Search among crystals of space group P-6m2 for a target mean nearest-neighbour distance

Among 12 crystals of space group P-6m2, one with a mean nearest-neighbour distance of 2.03 Å is sought. The tolerance is 0.03 Å. Candidates are calculated one after another with r2SCAN in VASP.

Each candidate appears below with its known mean atomic mass.

```
candidate    mean atomic mass (u)
SrGaGe                      76.66
Ca2TeSe                     71.68
Zn2PCl                      49.30
TaNb2CN2                    67.80
Ba2Ag2CS                    89.08
Sc2AlBiO6                   42.19
MgScInC                     49.02
Sr4Al3GaGe4                 65.97
MgCuO2                      29.96
In3Ni6CuAg2                 81.33
SrAgCO3F                    39.21
MgZrInC                     60.59
```

Within crystals of space group P-6m2, the mean nearest-neighbour distance is mostly larger where the mean atomic mass is higher. This rule from earlier results directs the search.

The first run is for SrAgCO3F. It gives 1.80 Å.

The target is higher than this. A higher mean atomic mass is needed. Zn2PCl, with 49.30 u, yields 2.44 Å.

The last two results define a straight line. It reaches the target at a mean atomic mass of about 42.84 u. Sc2AlBiO6 is nearest among those left, at 42.19 u, and it gives 2.04 Å.

This value is close enough to the target. No further crystal is checked.